### Screening crystals that contain tin for a prescribed band gap

To identify which of 13 crystals that contain tin has a band gap of 1.723 eV within 0.100 eV, we compute the band gap of individual candidates sequentially with PBEsol in CP2K. The crystal structures were relaxed beforehand with r2SCAN. The mean atomic mass of each candidate, already known, is listed below.

```
candidate   structure  mean atomic mass (u)
Pd3Sn7          Im-3m                115.02
Ba2TiSnO6       Fm-3m                 53.72
Nb2SnO6         P-3m1                 44.50
SiGeSn2O8        Imm2                 38.84
SrZrSnPbO6      F-43m                 60.07
HfSiGeSnO8       Cmmm                 43.83
TiSnPb2O6      P4/mmm                 67.70
Sr2RuSnO6        I4/m                 49.10
SnSiO4           P321                 35.13
AgSn        NiAs type                113.29
Y4Pt4GeSn3      P-43m                130.39
Mg4HfSnO8        P2/m                 37.32
Zr2GeSnO8         I-4                 41.81
```

Within crystals that contain tin, a higher mean atomic mass has mostly been found together with a smaller band gap in previous results, and this observation informs which candidate is examined next. The first candidate is Y4Pt4GeSn3, with a calculated band gap of 0.000 eV. With the result too low, AgSn is selected for its lower mean atomic mass (113.29 u). Its calculated value is 0.000 eV. The value lies below the target. The next candidate, TiSnPb2O6, has a lower mean atomic mass of 67.70 u and gives 1.641 eV. This identifies the crystal sought, and no further candidates need to be examined.